### Finding the biaxial strain in the (0001) plane that gives Ge3N4 (P6_3/m) the density we want

For Ge3N4 (P6_3/m), we look for the biaxial strain in the (0001) plane that brings the density to 4.95 g/cm³, within 0.01 g/cm³. Each run uses PBE in the unnamed code. The runs are limited to -1, 0, +1 and +2 %, and nothing in between.

We start at 0 % and get 5.10 g/cm³. Right now we are too high. Here the physics helps: stretching a crystal usually lowers its density. That points us to +2 %, which gives 4.94 g/cm³. Close enough: the result sits within the tolerance, so the search ends here.